Adjusting the biaxial strain in the (0001) plane to obtain the required mean nearest-neighbour distance in Ti8Al4CN3 (P-3m1)

The question addressed here is which biaxial strain in the (0001) plane gives Ti8Al4CN3 (P-3m1) a mean nearest-neighbour distance of 2.287 Å, to within 0.001 Å. Runs are carried out with r2SCAN in VASP. The set of permitted settings is limited to -2, -1, 0, +1 and +2 %, and any run must use one of these.

A first calculation at −2 % returns 2.257 Å. The value so far is too low. Since stretching a crystal usually moves its atoms apart, the next setting lies on the side this indicates, and −1 % gives 2.264 Å.

A straight line through the last two runs reaches the target at about +2.3 %. The nearest available setting is +2 %, which gives 2.286 Å. That lies within tolerance of the target of 2.287 Å, and the search stops after three runs.